Using r2SCAN as run in GPAW 26.7.0, calculations are performed for AlCuRuW (Pmmm) at several values of the pressure until its Fermi velocity lies within 0.01 ×10⁵ m/s of 5.57 ×10⁵ m/s. Only the settings 0, 2.5, 5 and 7.5 GPa are available for the runs.

At 7.5 GPa, the first run gives a value of 5.62 ×10⁵ m/s. The search began at one of the two extreme settings, and the value obtained there was too high. This leaves only the settings on a single side as options, and 5 GPa was run next. It gave 5.57 ×10⁵ m/s. With this result the target of 5.57 ×10⁵ m/s is met within the tolerance, and the search ends.